# Which of the films that contain oxygen has the desired electron affinity

The aim of this search is to find which of 14 films that contain oxygen has an electron affinity of 4.26 eV, within 0.10 eV. The electron affinity is calculated with PBE in CP2K 2026.2 for one candidate at a time. All structures entering these calculations had previously been relaxed with PBEsol.

For each candidate, the band gap is already known from earlier calculations. These values are listed below.

| candidate | crystal structure | film | band gap (eV) |
|---|---|---|---|
| AlGaCu2O4(11-20) | P-3m1 | 5.8 Å | 0.917 |
| KLaC2O6(010) | C2/m | 5.0 Å | 3.997 |
| Al2In2S5O(100) | C2 | 13.6 Å | 0.969 |
| Al2SiO5(001) | Cmcm | 4.5 Å | 2.798 |
| ZrSiO4(001) | I4_1/a | 13.1 Å | 4.084 |
| LiNbO3(0001) | R-3 | 14.2 Å | 3.985 |
| La2SeO2(11-20) | P-3m1 | 8.1 Å | 2.152 |
| ZrHfO4(010) | P2_1/m | 6.9 Å | 4.395 |
| Y2HfGeO7(010) | Cm | 9.3 Å | 3.730 |
| NbBO4(110) | I4_1/amd | 6.6 Å | 2.701 |
| SiO2(001) | P4_32_12 | 5.3 Å | 3.261 |
| PbO2(100) | Pbcn | 7.6 Å | 0.455 |
| MgGaInO4(11-20) | R3m | 5.0 Å | 1.637 |
| AlGaO3(001) | C2/m | 11.1 Å | 1.900 |

Among films that contain oxygen, earlier results show that those with a larger band gap mostly have a smaller electron affinity. This trend guided the choice of candidates.

As a starting point, Al2In2S5O(100) is calculated, giving an electron affinity of 4.80 eV. The value exceeds the target, and the search therefore moves to a larger band gap. For MgGaInO4(11-20), with a band gap of 1.637 eV, the result is 4.21 eV. With this result the search is complete: this crystal is the one that was looked for, and it took two runs to find it.